Search among films with (11-20) faces for a chosen ionisation energy

This entry searches 11 films with (11-20) faces for an ionisation energy of 6.66 eV, within 0.10 eV. Each candidate is calculated in turn with r2SCAN+D3(BJ) in the unnamed code.

Below is the band gap for every candidate. These values were calculated earlier.

```
candidate        crystal structure    film  band gap (eV)
ScAlO3(11-20)                  R3c  10.2 Å           4.48
NaAuSe(11-20)             P6_3/mmc   8.8 Å           2.31
RbSrCO3F(11-20)              P-6m2  13.2 Å           4.31
MgGeN2(11-20)                 P3m1   6.5 Å           1.47
CuScO2(11-20)             P6_3/mmc   4.9 Å           2.27
MgZn2N2(11-20)               P-3m1   6.6 Å           1.02
MgMoN2(11-20)             P6_3/mmc   7.2 Å           0.23
KClO3(11-20)                   R3m  17.1 Å           5.58
GaHgSbTe(11-20)                R3m   6.6 Å           0.51
LiSbO3(11-20)                  R-3   5.2 Å           2.61
MgTiO3(11-20)                  R3c   7.6 Å           3.47
```

Among films with (11-20) faces, those with a larger band gap mostly have a higher ionisation energy. The search uses this as a guide.

MgMoN2(11-20) is calculated first. It gives 3.66 eV.

This is too low. A crystal with a larger band gap is next: RbSrCO3F(11-20), with 4.31 eV. It gives 5.57 eV.

Below the target. The search turns to KClO3(11-20), whose band gap is 5.58 eV, a larger value. Its result is 6.67 eV.

This crystal is the match. The search took three runs.